# Screening indium-doped crystals by change in volume per atom

This search covers 8 indium-doped crystals. The goal is a change in volume per atom of 1.340 %, within 0.100 %. Each candidate is calculated in turn with r2SCAN in VASP. For reference, the table gives the distance to the site's neighbours of all candidates. The numbers are from earlier calculations.

```
candidate,crystal structure,defect,mean distance to neighbours (Å)
NaSn5,P-42_1m,"In-doped, cell of 24 atoms",3.5972
Si,I4_1/amd,"In-doped, cell of 48 atoms",2.8090
KAlSiO4,P31c,"In-doped, cell of 42 atoms",2.0073
CaSi2,R-3m,"In-doped, cell of 24 atoms",2.5410
AlGeP,P3m1,"In-doped, cell of 24 atoms",2.5769
Ge4SnC,P3m1,"In-doped, cell of 24 atoms",2.5807
RhO2,P4_2/mnm,"In-doped, cell of 24 atoms",2.0840
TiSnS4,I-4,"In-doped, cell of 30 atoms",2.4698
```

Among indium-doped crystals, a larger distance to the site's neighbours usually goes with a smaller change in volume per atom. The search uses this to pick the next candidate. First, In-doped AlGeP is calculated. It gives 2.004 %. The last result is too high. A larger distance to the site's neighbours should help, so In-doped Si (2.8090 Å) is calculated. It gives 1.821 %. A linear estimate from the last two results points to a distance to the site's neighbours near 3.4191 Å. The closest remaining candidate is In-doped NaSn5 (3.5972 Å). Its result is 0.728 %. Result: none found. The distance to the site's neighbours sought lies between 2.8090 Å and 3.5972 Å, judging by the search rule and the data gathered. Every candidate inside that window has already been tried. The best result belongs to In-doped Si, at 1.821 %.